# Tuning the density of BaSrTi2O6 (P4mm) by biaxial strain in the (001) plane

We look for the biaxial strain in the (001) plane that brings the density of BaSrTi2O6 (P4mm) to 5.56 g/cm³, to within 0.01 g/cm³, calculating with PBEsol in Quantum ESPRESSO 7.5. Only the settings -1.5, 0, +1.5 and +3 % were available for the calculations.

The first run, at +3 %, gives 5.46 g/cm³. The value so far is too low. Since stretching a crystal usually lowers its density, the next setting should lie on the side that corrects this, so we try 0 %, which gives 5.64 g/cm³. Drawing a straight line through the last two results, we expect the target at about +1.3 %. The nearest setting we can use is +1.5 %. It gives 5.56 g/cm³. The result is within the tolerance, so the search is complete after three runs in total.